The task: find, among 13 crystals that contain thallium, a crystal whose maximum zone-centre phonon frequency without LO shift equals 413.51 cm⁻¹ to within 10.00 cm⁻¹. PET-OMat-S calculations in UPET handle one candidate at a time. The table below lists the bulk modulus for each candidate, taken from earlier calculations.

```
candidate          bulk modulus (GPa)
Ga2TlP3 (I-4m2)                  61.8
Tl2GeTe (I-42d)                  28.2
Tl4C3 (R-3m)                     62.7
TlIr2Si2 (P-3m1)                121.5
Ga2TlAs3 (I-4m2)                 53.4
GaIn2TlSb4 (Pm)                  36.9
Mn3Zn2Tl (P4/mmm)                63.1
TlAgTeS (P1)                     37.2
Al2TlP3 (I-4m2)                  68.8
VTlC2 (R3m)                     113.7
Ga2TlSb3 (I-4m2)                 37.7
TlIr2Sn2 (P-3m1)                114.0
LuTlTe2 (R-3m)                   31.2
```

To choose candidates, we use a trend from earlier results: among crystals that contain thallium, a higher bulk modulus mostly comes with a higher maximum zone-centre phonon frequency without LO shift.

1. First we compute Tl2GeTe and find a maximum zone-centre phonon frequency without LO shift of 190.62 cm⁻¹.
2. The result falls short of the target. Next comes Al2TlP3, whose bulk modulus is higher at 68.8 GPa, and it yields 411.13 cm⁻¹.

That matches the target 413.51 cm⁻¹ within the tolerance, and the search stops at this crystal after two runs.